### Search of crystals that contain hafnium for a target refractive index

This memo records a search among 12 crystals that contain hafnium for a refractive index of 2.565 within 0.030, calculating one candidate at a time with LDA in Quantum ESPRESSO 7.5.

Minimum direct gap for each candidate, from earlier calculations:

```json
[
  {"candidate": "HfTiO4", "structure": "I-4m2", "minimum direct gap (eV)": 2.541},
  {"candidate": "BaSrHfTiO6", "structure": "Pmm2", "minimum direct gap (eV)": 2.606},
  {"candidate": "HfO2", "structure": "P4_2/nmc", "minimum direct gap (eV)": 4.681},
  {"candidate": "HfPbO3", "structure": "cubic perovskite", "minimum direct gap (eV)": 2.394},
  {"candidate": "ZrHfO4", "structure": "Pmmn", "minimum direct gap (eV)": 4.208},
  {"candidate": "HfSnO4", "structure": "Cmmm", "minimum direct gap (eV)": 2.432},
  {"candidate": "Hf5SiN8", "structure": "I-4", "minimum direct gap (eV)": 1.821},
  {"candidate": "Li2HfO3", "structure": "C2/m", "minimum direct gap (eV)": 4.669},
  {"candidate": "SrHfO3", "structure": "cubic perovskite", "minimum direct gap (eV)": 4.016},
  {"candidate": "HfPtGe", "structure": "half-Heusler", "minimum direct gap (eV)": 1.353},
  {"candidate": "HfGeO4", "structure": "Cmmm", "minimum direct gap (eV)": 1.668},
  {"candidate": "HfO2", "structure": "I4_1/amd", "minimum direct gap (eV)": 4.721}
]
```

Among crystals that contain hafnium, minimum direct gap and refractive index mostly move in opposite directions in earlier results: a larger minimum direct gap goes with a lower refractive index. The search uses this.

Candidate 1: HfPtGe. Result: 4.103.

The last value is too high. Moving to a larger minimum direct gap, the next candidate is HfO2 (P4_2/nmc), with 4.681 eV. It gives 2.251.

A straight line through the last two results places the target at a minimum direct gap of about 4.117 eV. Of the remaining candidates, ZrHfO4 is nearest, at 4.208 eV, and gives 2.309.

From a straight line through the two latest results, the target corresponds to a minimum direct gap of about 2.120 eV. The next candidate is HfPbO3, at 2.394 eV, with a result of 2.579.

This crystal is the one sought. The search is complete.